Which of these 12 crystals of three elements has a band gap of 1.544 eV, within 0.100 eV? We find out by calculating band gap for one candidate after another with HSE06 in VASP. For the structures, we started from ones relaxed with r2SCAN. The table below gives the mean atomic mass for all candidates, known in advance.

```json
[
  {"candidate": "Ga2BP3", "structure": "P3m1", "mean atomic mass (u)": 40.5},
  {"candidate": "Al7InP8", "structure": "P-3m1", "mean atomic mass (u)": 34.5},
  {"candidate": "TiSnF6", "structure": "Fm-3m", "mean atomic mass (u)": 35.1},
  {"candidate": "Sc2AlN3", "structure": "Immm", "mean atomic mass (u)": 26.5},
  {"candidate": "TiSiO4", "structure": "I-4m2", "mean atomic mass (u)": 23.3},
  {"candidate": "TiMnO3", "structure": "R-3", "mean atomic mass (u)": 30.2},
  {"candidate": "AlIn5N6", "structure": "P3m1", "mean atomic mass (u)": 57.1},
  {"candidate": "In5As3P2", "structure": "C2", "mean atomic mass (u)": 86.1},
  {"candidate": "HfTi5Sn4", "structure": "P4/m", "mean atomic mass (u)": 89.3},
  {"candidate": "Si5Ge5Sn2", "structure": "P3m1", "mean atomic mass (u)": 61.7},
  {"candidate": "In2Se2S", "structure": "Cm", "mean atomic mass (u)": 83.9},
  {"candidate": "Ga3AsN2", "structure": "P3m1", "mean atomic mass (u)": 52.0}
]
```

So to pick the next candidate, we lean on what earlier results show for crystals of three elements: those with a higher mean atomic mass mostly have a smaller band gap.

First up is In5As3P2: 0.766 eV. Since the result is below the target, we pick Si5Ge5Sn2 with its lower mean atomic mass of 61.7 u. That gives 0.469 eV. So Si5Ge5Sn2 took us further from the target, even though mean atomic mass said otherwise. Mean atomic mass is only a rough guide, and the search continues. Since the result is below the target, we pick Ga2BP3 with its lower mean atomic mass of 40.5 u. That gives 1.609 eV. So the search stops here: this crystal is the one, found after three runs.